Calculations with r2SCAN+SOC in the unnamed code were used to find which of 11 crystals of two elements has a mean nearest-neighbour distance of 2.7690 Å, within 0.0100 Å. We calculated one candidate at a time.

The table below gives the known mean atomic mass for each candidate.

```
candidate    structure  mean atomic mass (u)
Ti2Mo           I4/mmm                  63.9
BeTe       zinc blende                  68.3
Hf2Mo           I4/mmm                 151.0
TiW3             Fm-3m                 149.8
NiTe2        CdI2 type                 104.6
PtSb         NiAs type                 158.4
PtSn         NiAs type                 156.9
Nb8Sn           I4/mmm                  95.8
PtBi         NiAs type                 202.0
VW3              Fm-3m                 150.6
PtAs         NiAs type                 135.0
```

Earlier results for crystals of two elements show that those with a higher mean atomic mass mostly have a larger mean nearest-neighbour distance. This trend guides the choice of candidates.

BeTe was calculated first and gave a mean nearest-neighbour distance of 2.4497 Å.

To raise the result, the next candidate needed a higher mean atomic mass. PtBi, with 202.0 u, gave 2.8250 Å.

Since the value was above the target, we chose a crystal with a lower mean atomic mass. The choice was PtSb, at 158.4 u, which gave 2.7689 Å.

It is therefore the crystal that was looked for. The search required three runs.